Objective: find the biaxial strain in the (0001) plane at which the density of ZrN (NiAs type) reaches 7.415 g/cm³, within 0.030 g/cm³. Method: LDA calculations in CP2K. Only the settings -3, -1.5, 0, +1.5 and +3 % can be run.

The search starts at 0 %, which gives 7.567 g/cm³.

Value so far: too high. Known behaviour: stretching a crystal usually lowers its density. Next setting: +1.5 %, result 7.395 g/cm³. The run at +1.5 % gives 7.395 g/cm³, which meets the target of 7.415 g/cm³. Total: two runs.